# Adjusting pressure to reach a target bulk modulus in CsF (rock salt)

Target for this series: a bulk modulus of 39.6 GPa for CsF (rock salt), within 0.7 GPa, by adjusting the pressure. Calculations are done with PET-OMAD-S in UPET. No settings other than 0, 1, 2 and 3 GPa could be computed in this series.

At 2 GPa, the result was 35.0 GPa. The value falls short of the target, and one run alone does not indicate the direction. A second run at 1 GPa gave 29.1 GPa.

A straight line through the last two runs reaches the target at about 2.8 GPa. The nearest available setting, 3 GPa, gave 39.7 GPa. The result agrees with the target of 39.6 GPa within the tolerance, so no further runs are needed. The search took three runs.